This search covers 10 crystals that contain aluminium. The goal is a volume per atom of 20.81 Å³, within 0.40 Å³. Candidates are calculated one at a time with MACE-MPA-0 in MACE. The table below lists the candidates with their known mean atomic mass.

<table>
<tr><th>candidate</th><th>structure</th><th>mean atomic mass (u)</th></tr>
<tr><td>AlSbAsP</td><td>Cm</td><td>63.66</td></tr>
<tr><td>Ti2AlCo</td><td>P4/mmm</td><td>45.41</td></tr>
<tr><td>Al2Ni</td><td>CdI2 type</td><td>37.55</td></tr>
<tr><td>Al4As2PN</td><td>Pmm2</td><td>37.84</td></tr>
<tr><td>Al4Ni3Cu3Ag2</td><td>P3m1</td><td>57.53</td></tr>
<tr><td>Sc4AlN5</td><td>Immm</td><td>27.68</td></tr>
<tr><td>AlFe2Cu</td><td>Pmmm</td><td>50.55</td></tr>
<tr><td>NbAlO4</td><td>P2_1/c</td><td>30.65</td></tr>
<tr><td>Ti3Al2Ga</td><td>P2/m</td><td>44.55</td></tr>
<tr><td>MgAlNi6C2</td><td>P4/mmm</td><td>42.75</td></tr>
</table>

Among crystals that contain aluminium, a higher mean atomic mass mostly goes with a larger volume per atom. This is known from earlier results. It guides the choice of candidates. The first candidate is MgAlNi6C2. Its volume per atom comes out as 10.88 Å³. Too low. We move to a higher mean atomic mass and choose AlSbAsP (63.66 u). The result is 25.24 Å³. A straight line through the last two results puts the target at a mean atomic mass of about 57.21 u. Of the remaining candidates, Al4Ni3Cu3Ag2 comes nearest, with 57.53 u. It gives 13.40 Å³. Look at the range of mean atomic mass that the search points to. It runs from 57.53 u to 63.66 u. This range follows from the results so far and from the rule that guided the search. None of the remaining candidates lies in it. Of all crystals tried in the three runs, AlSbAsP came nearest, at 25.24 Å³. So the search ends without finding the wanted crystal.